The question is which of 10 crystals that contain strontium has a band gap of 3.09 eV, within 0.10 eV. The band gap is calculated for one candidate at a time with PBEsol in the unnamed code.

Each candidate's formation energy, known from earlier calculations, appears in the following table.

| candidate | formation energy (eV/atom) |
|---|---|
| Sr2MgSb2 (Cmc2_1) | -0.94 |
| Ba3SrNb2Al2O12 (I4mm) | -3.01 |
| Sr2Mn2ZnAs3 (I4mm) | -0.31 |
| BaSrPb2O6 (Imm2) | -1.78 |
| Sr2TaAlO6 (Fm-3m) | -3.17 |
| BaSrTiNbO6 (P4/nmm) | -3.11 |
| SrPtSb (P-6m2) | -0.93 |
| Ba2SrCaNb2O9 (P-3m1) | -2.92 |
| SrSnO3 (R-3c) | -2.32 |
| Sr5Ta2Nb2O15 (P-3m1) | -3.06 |

Guiding the choice is a trend seen in earlier results for crystals that contain strontium, where a higher formation energy mostly goes with a smaller band gap.

A first calculation, for BaSrPb2O6, yields a band gap of 0.41 eV. This is too low, so a crystal with a lower formation energy is next: Sr2TaAlO6, with -3.17 eV/atom. It gives 3.65 eV. A straight line through the last two results puts the target at a formation energy of about -2.93 eV/atom. Of those left, Ba2SrCaNb2O9 comes nearest (-2.92 eV/atom), and it gives 3.01 eV. With this result, the crystal sought has been found.